### Picking out one of the crystals with the zinc-blende structure by its minimum direct gap

Using VASP 6.6.1 with TASK, I went through 10 crystals with the zinc-blende structure one at a time to find one with a minimum direct gap of 1.9 eV, within 0.1 eV. These runs start from structures that r2SCAN had already relaxed.

Here is the known mean atomic mass for every candidate:

\begin{tabular}{lr}
\hline
candidate & mean atomic mass (u) \\
\hline
AlAs & 51.0 \\
GaSb & 95.7 \\
GaP & 50.3 \\
MgTe & 76.0 \\
GaN & 41.9 \\
CdTe & 120.0 \\
MgSe & 51.6 \\
SiGe & 50.4 \\
CdS & 72.2 \\
MgO & 20.2 \\
\hline
\end{tabular}

Earlier results for crystals with the zinc-blende structure show that those with a higher mean atomic mass mostly have a smaller minimum direct gap. That guides which candidate to try. Candidate 1 is CdS, with a minimum direct gap of 2.6 eV. The result is above the target, so the next candidate should have a higher mean atomic mass. MgTe has 76.0 u and comes out at 4.7 eV. With MgTe, the result moved off target despite its mean atomic mass. The search goes on. Since the value exceeded the target, the next candidate was CdTe, with a higher mean atomic mass of 120.0 u. Its result was 1.9 eV. This result fits, so this crystal is the answer and the search ends.